### Matching a target shear modulus within a set of crystals of space group P3m1

Calculations with LDA in CP2K 2026.2, performed for one candidate at a time, were used to find which of 13 crystals of space group P3m1 has a shear modulus of 28.7 GPa, within 0.9 GPa.

As a starting point, the following table gives the volume per atom of each candidate from earlier calculations.

```
candidate,volume per atom (Å³)
GaInTeSe,28.730
Cd4TeSeS2,27.340
Al2SbAs,25.270
AlIn2P3,23.188
GaInSbAs,27.711
AlIn2Bi3,34.616
AlIn2As3,25.773
HgCdTe2,33.774
Al4GaInP6,20.723
AlIn2Sb3,31.870
Ge2SnTe2Se,25.915
Cd2TeSe,30.495
AgSbI4,32.650
```

Guided by earlier results for crystals of space group P3m1, candidates were chosen on the basis that a larger volume per atom mostly goes with a lower shear modulus among them.

Starting with AlIn2As3, we obtain a shear modulus of 32.0 GPa.

Being too high, the value calls for a larger volume per atom. For Cd4TeSeS2, with 27.340 Å³, the result is 15.6 GPa.

Assuming a linear relation between the last two points, the target corresponds to a volume per atom of roughly 26.088 Å³. Among the candidates left, Ge2SnTe2Se is closest at 25.915 Å³, and it yields 28.9 GPa.

With this result within the tolerance, the crystal meets the target of 28.7 GPa, and no further candidates were examined.